**Choice of the strain along [0001] under uniaxial stress for a prescribed minimum direct gap of Zn3AlInO6 (R3m)**

The target is a minimum direct gap of 1.60 eV ± 0.01 eV for Zn3AlInO6 (R3m). The strain along [0001] under uniaxial stress is varied and each setting is evaluated with PBE in SIESTA 5.4.2. All structures had been relaxed with PBEsol prior to these calculations. Calculations are available only at the following settings: -1, 0, +1 and +2 %.

An initial run at 0 % gives 1.56 eV. This is below the target. A second run at +1 % establishes the direction and gives 1.52 eV. A linear fit to the two most recent results places the target near -1.0 %. At -1 %, the nearest setting available, the result is 1.60 eV. This agrees with the target within the tolerance. The search ends after three runs.